Question: which biaxial strain in the (100) plane gives Nb2Co7 (C2/m) a volume per atom of 11.652 Å³, within 0.004 Å³? It is answered by runs with PBEsol in VASP. Runs can be done only at -1.6, -0.8, 0, +0.8 and +1.6 %.

Starting at −1.6 %, the result is 11.457 Å³. Here the value is too low. It is known that stretching a crystal usually gives it more volume, so −0.8 % is chosen next. The run gives 11.533 Å³. From the last two runs, a linear estimate gives about +0.45 %. Of the settings available, +0.8 % is nearest: 11.651 Å³. That result is close enough to the target of 11.652 Å³, and the search stops after three runs.